Sought here is the thickness of a film with (110) faces that gives InSb (zinc blende) an ionisation energy of 4.688 eV within 0.010 eV. The values come from WC in GPAW. Relaxation of the structures had been done with PBEsol ahead of these runs. Runs are possible only at 4.6, 9.2, 13.8 and 18.4 Å.

First run: 9.2 Å, giving 4.469 eV. With the value below target and no direction yet known, a run at 4.6 Å follows and yields 4.687 eV. This falls within the tolerance, so the search for 4.688 eV ends with two runs.